Which of these 9 point defects in crystals that contain hafnium has a change in volume per atom of -1.9 %, within 0.1 %? Each candidate is calculated in turn, with rev-vdW-DF2 in VASP 6.6.1. The table lists the distance to the site's neighbours of each candidate. The values come from earlier calculations.

```
candidate    crystal structure                      defect  mean distance to neighbours (Å)
HfTiS4                    P3m1   V-doped, cell of 24 atoms                             2.41
Hf2TiS6                  P-3m1                    12.5% In                             2.61
Hf2Se3S                   P3m1  Ta-doped, cell of 24 atoms                             2.56
HfTeSe                   P-6m2   W-doped, cell of 24 atoms                             2.60
HfWTe3S                   P3m1  In-doped, cell of 24 atoms                             2.68
HfPtSe4                  P-3m1   P-doped, cell of 24 atoms                             2.38
HfSnSe4                  P-3m1  In-doped, cell of 24 atoms                             2.77
ZrHf3Te4Se4               P3m1   P-doped, cell of 36 atoms                             2.54
HfTe2                CdI2 type  La-doped, cell of 27 atoms                             3.11
```

The choice rests on earlier results for point defects in crystals that contain hafnium. In these, the distance to the site's neighbours and the change in volume per atom mostly rise together.

The first candidate is La-doped HfTe2. Its change in volume per atom comes out at 4.1 %. Since the result is too high, the next candidate has a smaller distance to the site's neighbours. This is P-doped ZrHf3Te4Se4, with 2.54 Å. Its result: -0.6 %. The last two results define a straight line. It meets the target near a distance to the site's neighbours of 2.38 Å. Closest left: P-doped HfPtSe4, at 2.38 Å, giving -1.8 %. The result is within the tolerance. The search ends with this crystal.